This section determines the pressure for which HfSn3O8 (Cmmm) has a minimum direct gap of 1.174 eV, with a tolerance of 0.007 eV. The calculations were done with CP2K 2026.2 at the rev-vdW-DF2 level. The crystal structures had been relaxed with r2SCAN before these calculations. Permitted settings for the runs: 0, 1.5, 3 and 4.5 GPa.

At 0 GPa, the calculated value is 1.023 eV. Starting from an end setting gave a result that is too low. The search therefore proceeds in the one direction left open, to 3 GPa, where the result is 1.122 eV. A linear estimate from the last two points puts the target near 4.6 GPa. The run at 4.5 GPa, the closest available setting, gives 1.170 eV. This is within the tolerance, and the search ends.

The table below gives the complete sequence of runs.

```json
[
  {"pressure (GPa)": 0, "minimum direct gap (eV)": 1.023},
  {"pressure (GPa)": 3, "minimum direct gap (eV)": 1.122},
  {"pressure (GPa)": 4.5, "minimum direct gap (eV)": 1.170}
]
```